### Finding a crystal with a target Debye temperature among crystals of space group P-3m1

We search 10 crystals of space group P-3m1 for a Debye temperature of 365 K, within 20 K, and calculate the Debye temperature for one candidate at a time with PET-OMat-S in UPET. Each candidate's volume per atom is known from earlier calculations. The values are as follows.

| candidate | volume per atom (Å³) |
|---|---|
| HfTi2CN2 | 10.6 |
| VMnP2 | 12.8 |
| ZrCrN2 | 10.9 |
| Lu2YCd3 | 25.3 |
| Fe2Co3Pt | 12.1 |
| Ta4V6SiPb | 15.7 |
| Al6Co3AgIr2 | 13.2 |
| CuPdSn2 | 20.0 |
| Hg2SnTe2Se | 28.7 |
| NiPdBi2 | 21.4 |

Among crystals of space group P-3m1, a larger volume per atom mostly goes with a lower Debye temperature, according to earlier results. This guides which candidate I pick next.

Our first calculation treats Hg2SnTe2Se and gives a Debye temperature of 125 K. To raise the result, we look for a crystal with a smaller volume per atom. NiPdBi2, at 21.4 Å³, gives 201 K. With the result below the target, we turn to a smaller volume per atom. The candidate Ta4V6SiPb has a volume per atom of 15.7 Å³ and gives 330 K. The last two results suggest, by a straight line, a volume per atom of about 14.2 Å³ for the target. Among the candidates left, Al6Co3AgIr2 (13.2 Å³) is nearest, and its result is 357 K. The search stops here, after four runs, because this crystal meets the target closely enough.